## Screening films that contain silicon for a wanted value of electron affinity

Problem: which of 14 films that contain silicon has an electron affinity of 3.65 eV, within 0.10 eV? I calculate the electron affinity with r2SCAN in the unnamed code, one candidate at a time. Earlier calculations give the band gap of each candidate, as listed below.

| candidate | crystal structure | film | band gap (eV) |
|---|---|---|---|
| SnSiO4(010) | Cmmm | 13.0 Å | 2.253 |
| LiSiNO(100) | Pca2_1 | 13.1 Å | 4.178 |
| CdSiP2(110) | I-42d | 14.0 Å | 1.361 |
| SiC(10-10) | wurtzite | 16.0 Å, H-capped | 2.901 |
| Lu2Si3N4O3(100) | P-42_1m | 7.6 Å | 1.658 |
| HfSiO4(010) | Cmmm | 9.8 Å | 1.599 |
| MgGa2SiN4(100) | I-42m | 9.1 Å | 0.375 |
| K2SiF6(110) | Fm-3m | 11.4 Å | 7.954 |
| Cu2SiSe3(010) | Cc | 17.4 Å | 0.532 |
| Zn2SiO4(010) | Pbam | 14.0 Å | 2.597 |
| Si3Ge(11-20) | R3m | 15.5 Å, H-capped | 1.042 |
| MgSiN2(11-20) | P3m1 | 7.7 Å | 2.134 |
| Mg2ZnSi3N6(010) | Cm | 9.2 Å | 1.784 |
| Mg2Si(311) | antifluorite | 22.9 Å | 0.222 |

Earlier results for films that contain silicon show that those with a larger band gap mostly have a smaller electron affinity. I use this to choose the next candidate.

I begin with Mg2ZnSi3N6(010) and get an electron affinity of 3.07 eV.

Since that falls short, I pick Si3Ge(11-20), with the smaller band gap of 1.042 eV. Its result is 3.62 eV.

This crystal is the answer, and I need no further candidates.